Finding the pressure at which Ge3SnSe3S (Pmm2) reaches the wanted density

We want to know at which pressure the density of Ge3SnSe3S (Pmm2) comes to 5.989 g/cm³, give or take 0.030 g/cm³. The calculations were done with PBEsol in VASP 6.6.1. Keep in mind that we can run it at 0, 2, 4 and 8 GPa, and at no other setting.

At 0 GPa, the first calculation gave 5.604 g/cm³. The value so far is too low. Since pressure raises the density, the next setting belongs on the side that corrects this, so I tried 4 GPa, which gives 5.991 g/cm³. This result is close enough to 5.989 g/cm³, so no further runs are needed. The search took two runs in total.